Among 8 crystals that contain arsenic, one with a band gap of 0.52 eV (tolerance 0.06 eV) is sought. Each candidate is calculated in turn at the LDA level in CP2K. Geometry relaxation had been carried out with PBE and was not repeated here.

For all candidates the mean atomic mass is available in advance:

```
candidate,structure,mean atomic mass (u)
Al7As5P2,R3m,44.67
Al4As3P,Cm,45.46
Al2Ga3As5,Imm2,63.77
MnAs,NiAs type,64.93
Al3SbAs2,Imm2,58.76
Cs4Sb3As3,Cm,112.17
KAs4IO6,P6/mmm,46.81
Cu2PbAsP,P4mm,88.04
```

Earlier results for crystals that contain arsenic show that those with a higher mean atomic mass mostly have a smaller band gap. This guides the choice of candidates.

1. For Al3SbAs2, the first candidate, the calculated band gap is 1.13 eV.
2. Above target. Next is Cu2PbAsP, with a higher mean atomic mass (88.04 u). Result: 0.00 eV.
3. Since the value is below the target, MnAs is chosen next for its lower mean atomic mass of 64.93 u. It yields 0.00 eV.
4. The result falls short of the target. The next candidate has a lower mean atomic mass: Al2Ga3As5 (63.77 u), which gives 0.53 eV.

The crystal therefore matches the target, and no further candidates are needed.